Target density of BaIF (P4/nmm) reached through the share of I replaced by Cl

Calculations with PBEsol in Quantum ESPRESSO are used to find the share of I replaced by Cl at which BaIF (P4/nmm) has a density of 5.27 g/cm³, to within 0.05 g/cm³. No settings other than 0, 25, 50, 75 and 100 % were considered in the runs.

A first run at 0 % gives 5.60 g/cm³. A value that is too high was obtained in the first run, which used the extreme setting. Only one side is therefore left, and 50 % is run next, giving 4.99 g/cm³. A straight line through the last two runs reaches the target at about 27 %. The nearest available setting, 25 %, gives 5.28 g/cm³. This result lies within the tolerance, so no further runs are made.